# Selecting a crystal by band gap among crystals of space group Pmm2

The aim is to find, among 12 crystals of space group Pmm2, one with a band gap of 4.553 eV, within 0.200 eV. Candidates are calculated one at a time with G0W0@PBE in VASP. r2SCAN was used beforehand to relax the crystal structures. The mean atomic mass of each candidate is already known and is listed below.

\begin{tabular}{lr}
\hline
candidate & mean atomic mass (u) \\
\hline
Al4SbAs3 & 56.8 \\
Rb2TaNbO6 & 54.1 \\
Na2TaNbO6 & 41.6 \\
BaHf2SnO6 & 70.9 \\
AlInAsP & 61.9 \\
Al3InSbP3 & 51.3 \\
YAgTeS & 89.1 \\
GaInAsP & 72.6 \\
ScAgTeS & 78.1 \\
GaCuSeS & 61.1 \\
GaIn3As2P2 & 78.2 \\
BaSrZr2O6 & 50.3 \\
\hline
\end{tabular}

For crystals of space group Pmm2, earlier results indicate that the band gap is mostly smaller where the mean atomic mass is higher, which informs the choice of candidate.

1. Al4SbAs3 is the first candidate. Its band gap is 1.476 eV.
2. Since the result is too low, BaSrZr2O6 is chosen for its lower mean atomic mass (50.3 u). It gives 4.678 eV.

This meets the target: BaSrZr2O6 gives 4.678 eV, after two runs.